Runs with PBEsol in VASP are used to find the pressure that brings the lattice parameter a of Ba2TiSnO6 (Fm-3m) to 7.964 Å, within 0.006 Å. The choice is limited to 0, 3, 6 and 9 GPa, since runs are possible only there.

At 0 GPa, the first run gives 8.094 Å. So far the result is too high, and pressure usually shortens the lattice parameters. The search therefore continues with 6 GPa, giving 8.004 Å. The last two runs, joined by a straight line, point to about 8.7 GPa. At 9 GPa, the nearest available setting, the value is 7.964 Å. The result is within the tolerance, and no further run is needed.